Finding a wanted Fermi velocity within crystals of three elements

This search looked for a Fermi velocity of 3.70 ×10⁵ m/s, within 0.30 ×10⁵ m/s, among 11 crystals of three elements. The Fermi velocity was computed candidate by candidate with r2SCAN+rVV10+SOC in the unnamed plane-wave code.

The table below records the mean nearest-neighbour distance of each candidate, taken from earlier calculations.

| candidate | mean nearest-neighbour distance (Å) |
|---|---|
| AgAu2Sn (P-6m2) | 2.76 |
| NiPdSi2 (Pmm2) | 2.35 |
| Cu2AgSn (P-6m2) | 2.53 |
| InAg2Sn (P4/mmm) | 3.07 |
| AgPd2Sn (P-6m2) | 2.68 |
| ReTeS (R3m) | 2.49 |
| TaWN2 (P3m1) | 1.96 |
| NiIrSi2 (Pmm2) | 2.35 |
| InAg2Ge (P4/mmm) | 2.95 |
| La2GaIn (P4/mmm) | 3.30 |
| WMoN2 (P3m1) | 1.98 |

The choice of candidates followed a trend seen in earlier results for crystals of three elements: where the mean nearest-neighbour distance was larger, the Fermi velocity was mostly higher as well. Candidate 1, Cu2AgSn, gave a Fermi velocity of 9.18 ×10⁵ m/s. Too high. A smaller mean nearest-neighbour distance was sought, and WMoN2, at 1.98 Å, gave 3.73 ×10⁵ m/s. The match was found here, after two runs.